Searching crystals of space group P3m1 that contain molybdenum for a target elastic constant C13

Using UPET 0.3.1 at the PET-OMat-S level, we looked for a crystal among 11 crystals of space group P3m1 that contain molybdenum whose elastic constant C13 is 112 GPa, within 4 GPa, one calculation at a time.

From earlier calculations, the candidates have the following formation energies:

```
candidate   formation energy (eV/atom)
CrW2MoN4                       -0.4094
Co8NiMo                         0.0841
Ti2TaCo8Mo                     -0.1997
TiVMoN3                        -1.0026
Nb3WMo2C3                      -0.3149
W3Mo5N8                        -0.4168
Cr4MoAs4C                       0.0117
NiCuMo                          0.1864
Ti2MoCN2                       -1.0834
TaNbCrMoC2                     -0.2999
Hf2NbMoN4                      -1.0275
```

The choice is guided by earlier results for crystals of space group P3m1 that contain molybdenum: in these, a higher formation energy usually comes with a lower elastic constant C13. We began with Cr4MoAs4C, which gives 141 GPa. Too high. A higher formation energy should help, so NiCuMo (0.1864 eV/atom) comes next, giving 111 GPa. This is the crystal sought, so the search ends here.